### Screening bismuth-doped crystals for a target change in volume per atom

This search covers 16 bismuth-doped crystals. It seeks a change in volume per atom of 5.0 % (tolerance 0.2 %) and calculates it with MACE-MPA-0+D3(BJ) in MACE for one candidate at a time.

The distance to the site's neighbours of each candidate, known from earlier calculations:

| candidate | crystal structure | defect | mean distance to neighbours (Å) |
|---|---|---|---|
| MoSeS | P-3m1 | Bi-doped, cell of 36 atoms | 2.6918 |
| SiGe5N8 | Pm | Bi-doped, cell of 28 atoms | 2.1138 |
| WMo3Se2S6 | P3m1 | Bi-doped, cell of 36 atoms | 2.8333 |
| GeS2 | Ibam | Bi-doped, cell of 36 atoms | 2.6668 |
| WMoSe3S | P3m1 | Bi-doped, cell of 24 atoms | 2.7346 |
| Te6Br2O11 | Cmcm | Bi-doped, cell of 38 atoms | 2.2232 |
| WMo3Te2Se6 | P3m1 | Bi-doped, cell of 36 atoms | 2.8858 |
| WMoSe4 | C2/m | Bi-doped, cell of 24 atoms | 2.7801 |
| Zn3CdS4 | P-43m | Bi-doped, cell of 32 atoms | 2.6870 |
| Ti2Sn2SeS7 | P3m1 | Bi-doped, cell of 36 atoms | 2.7259 |
| SiC | R3m | Bi-doped, +2% biaxial strain in the (111) plane, cell of 32 atoms | 2.1932 |
| Sb4Te3Se3 | P1 | Bi-doped, cell of 30 atoms | 3.1035 |
| TiSnSeS3 | P3m1 | Bi-doped, cell of 24 atoms | 2.7489 |
| Li2TiF6 | P4_2/mnm | Bi-doped, cell of 36 atoms | 2.1874 |
| SiGeO4 | C222_1 | Bi-doped, cell of 24 atoms | 2.1319 |
| Mo2TeSe2S | P3m1 | Bi-doped, cell of 24 atoms | 2.9169 |

The choice is guided by earlier results for bismuth-doped crystals: where the distance to the site's neighbours is larger, the change in volume per atom is mostly smaller.

1. The first candidate is Bi-doped GeS2. Its change in volume per atom comes out at 2.8 %.
2. That is too low, so a crystal with a smaller distance to the site's neighbours is next: Bi-doped Te6Br2O11, at 2.2232 Å. It gives 0.8 %.
3. This runs against the rule of thumb: Bi-doped Te6Br2O11 lands further from the target. Distance to the site's neighbours is not the only factor. To bring the value up, Bi-doped SiGe5N8 follows, whose distance to the site's neighbours of 2.1138 Å is smaller. Result: 4.9 %.

This is the crystal that was sought, and the search ends.